Candidates among crystals that contain magnesium for a wanted elastic constant C11

The target was an elastic constant C11 of 122 GPa, within 7 GPa. The candidates were 8 crystals that contain magnesium. I calculated one at a time, with SevenNet-l3i5 in SevenNet. From earlier calculations, the candidates have the following formation energies.

```
candidate	formation energy (eV/atom)
Mg3Al2O6 (R3m)	-2.7423
MgCu2SiO4 (P-3m1)	-1.3883
MgZn2SnO4 (P3m1)	-1.5729
Mg3ZnS4 (Pm-3m)	-1.1874
Mg4CdO5 (I4/mmm)	-2.2859
La2MgGeO6 (P4/mmm)	-2.7348
LiMg (CsCl type)	-0.0559
MgGaInS4 (R3m)	-0.7582
```

I chose by formation energy. In earlier results for crystals that contain magnesium, crystals with a higher formation energy mostly have a lower elastic constant C11. I started with MgZn2SnO4, which gave 134 GPa. That is too high, so I picked a crystal with a higher formation energy: MgCu2SiO4, at -1.3883 eV/atom. It gave 209 GPa. With MgCu2SiO4 the result moved the wrong way. So formation energy isn't the only factor. I continued from there. Since the result lies above the target, the next candidate has a higher formation energy. It is MgGaInS4, at -0.7582 eV/atom, and it gives 85 GPa. A straight line through the two latest results hits the target at a formation energy of about -0.9462 eV/atom. The best match left is Mg3ZnS4, at -1.1874 eV/atom, and it gave 120 GPa. This one fits, so I stopped here.